We determine the biaxial strain in the (010) plane at which the strain normal to the plane of Mg5ZnO6 (C2/m) reaches 0.5 %, within 0.1 %, using rigid-ion Morse calculations in LAMMPS 22 Jul 2025. Calculations are available only at -1.5, -0.75, +0.75 and +1.5 %.

Starting at -1.5 %, we obtain 1.0 %. The value so far is too high. Since a crystal that is stretched in a plane usually gets thinner across it, the next run used -0.75 %, which gave 0.5 %. This result lies within the tolerance, which ends the search after two runs.